For ZrSeS (single layer), the question is which biaxial strain in its plane brings the effective electron mass to 0.457 mₑ within 0.006 mₑ. Calculations with vdW-DF-C09 in SIESTA 5.4.2 were used to find out. For this part of the report, the only settings that could be modelled were -1.6, -0.8, 0, +0.8 and +1.6 %.

The search began with a run at +0.8 %, giving 0.429 mₑ. Since this is too low and a single run gives no direction, a second run followed at 0 %, giving 0.400 mₑ. A linear estimate from the last two runs puts the target at roughly +1.57 %, so the next run was at +1.6 %, the closest setting available. It gives 0.459 mₑ. This is close enough to 0.457 mₑ to meet the tolerance, and so the search ended.

The following table brings together all of the runs, listed in the order they were completed.

| strain (%) | electron mass (mₑ) |
|---|---|
| 0.8 | 0.429 |
| 0 | 0.400 |
| 1.6 | 0.459 |